Find the biaxial strain in the (0001) plane at which Si2Ge3Sn (P3m1) has a volume per atom of 25.30 Å³, within 0.05 Å³. The runs use GFN1-xTB in tblite. The search is restricted to 0, +1, +2 and +3 %, since no other settings can be run.

Run 1, at 0 %, gives 24.60 Å³. So far the result is too low, and stretching a crystal usually gives it more volume. This points to +2 %, which gives 25.27 Å³. This lies within the tolerance, so the search ends after two runs.